Search among 11 crystals that contain aluminium for a formation energy of -1.66 eV/atom, within 0.06 eV/atom. Method: r2SCAN in VASP, one candidate per run.

The table below lists the mean nearest-neighbour distance of every candidate, taken from earlier calculations.

```
candidate	mean nearest-neighbour distance (Å)
AlCl3 (R-3c)	2.338
Ti3AlRu4 (Im-3m)	2.637
TaNb2Al7Cu2 (Cm)	2.650
AlIn2AsN2 (Cm)	2.096
Al7Sb2As2P3 (R3m)	2.437
LiAl3 (I4/mmm)	2.824
Al2CoAg (P4/mmm)	2.545
Al2In4Sb3As3 (C2)	2.589
La2ScAlO6 (C2/m)	2.025
LaSc6AlN8 (C2/m)	2.154
Al2AsN (P-4m2)	2.088
```

For crystals that contain aluminium, earlier results indicate that mean nearest-neighbour distances and formation energies mostly rise together. Candidates are chosen accordingly.

First candidate: LaSc6AlN8. Its formation energy is -1.87 eV/atom. That is too low. Next comes a crystal with a larger mean nearest-neighbour distance: AlCl3, at 2.338 Å. It gives -1.62 eV/atom. This crystal matches the target of -1.66 eV/atom. The search ends after two runs.